This section looks for the share of Zr replaced by Sc that brings the lattice parameter c of Zr6VTe2 (P-62m) to 3.722 Å within 0.010 Å. Each run is a PET-MAD-S 1.6 calculation in UPET. The settings we are able to run are 0, 16.7, 66.7, 83.3 and 100 %, and no others.

Starting at 16.7 %, we obtain 3.756 Å. We are above the target and do not yet know which way to go, so we also run at 83.3 %. That gives 3.929 Å. The linear estimate from the last two runs is about 4 %. At 0 %, the nearest available setting, we get 3.719 Å. That falls within the tolerance, so the search is finished.